# Which of the crystals of space group P4/nmm has the desired mean nearest-neighbour distance?

Here, 13 crystals of space group P4/nmm are candidates for a mean nearest-neighbour distance of 2.589 Å, with a tolerance of 0.020 Å. Their mean nearest-neighbour distances are calculated singly with r2SCAN, run in the unnamed code, until one fits. For each candidate, the mean atomic mass is available in advance, as shown here.

| candidate | mean atomic mass (u) |
|---|---|
| ZrTiAg | 82.3 |
| ZrInN2 | 58.5 |
| ZrTiCu | 67.5 |
| TaAu | 189.0 |
| NiRu | 79.9 |
| TiRuGe | 73.9 |
| HfTiC2 | 62.6 |
| ZrSnTe | 112.5 |
| TiCuW | 98.4 |
| ZrCoGe2 | 73.9 |
| YClO | 46.8 |
| ZrCu | 77.4 |
| AuPt | 196.0 |

Earlier results for crystals of space group P4/nmm show that those with a higher mean atomic mass mostly also have a larger mean nearest-neighbour distance, and this guides the choice among the candidates. Beginning with ZrCu, the mean nearest-neighbour distance is found to be 2.700 Å. Since the value is too high, the next candidate should have a lower mean atomic mass. HfTiC2, with 62.6 u, gives 2.173 Å. The result falls short of the target, and the search turns to a higher mean atomic mass. The choice is TiRuGe, at 73.9 u, which yields 2.586 Å. This is the crystal the search was meant to find, and it took three runs to reach it.